For VN (NiAs type), we searched for the biaxial strain in the (0001) plane that brings the volume per atom to 8.61 Å³, allowing a deviation of 0.02 Å³, using PET-OMat-S as implemented in UPET 0.3.1. Runs are available at -3, -2, -1 and 0 % and at no other settings.

Beginning at 0 %, we find 8.73 Å³. The value so far is too high. Since stretching a crystal usually gives it more volume, the next run moved to -1 %, which gave 8.60 Å³. This is close enough to 8.61 Å³ to satisfy the tolerance, and the search stops at this point.